# Strain along [1-100] under uniaxial stress at which SiGe (wurtzite) attains the wanted minimum direct gap

The strain along [1-100] under uniaxial stress at which the minimum direct gap of SiGe (wurtzite) reaches 0.80 eV within 0.02 eV is sought. It is determined by GFN1-xTB calculations with tblite 0.8.0. Results can be obtained at -2, -1, 0, +1 and +2 % and at no intermediate or additional settings.

A first run is made at 0 %, giving 1.04 eV. This is too high, and the direction is not yet known, so a second run is made at +1 %. It gives 0.93 eV. The linear estimate based on the last two runs is +2.2 %. Taking the nearest available setting, +2 %, yields 0.79 eV. With this, 0.80 eV is matched within the tolerance after three runs, and the search is closed.